We look for the biaxial strain in the (11-20) plane at which ZnTe (wurtzite) has a maximum zone-centre phonon frequency without LO shift of 173.2 cm⁻¹, within 0.5 cm⁻¹, using PBEsol calculations in the unnamed code. Calculations are available only at the following settings: 0, +1, +2 and +3 %.

Starting at 0 %, the run gives 182.5 cm⁻¹. Starting at an extreme setting gave a value above the target. The remaining candidates therefore all lie on one side, and +1 % is tried next. The result is 179.6 cm⁻¹. From the last two runs, a linear estimate gives about +3.2 %. The closest available setting, +3 %, yields 173.4 cm⁻¹. That falls within the tolerance, which ends the search. It took three runs in total.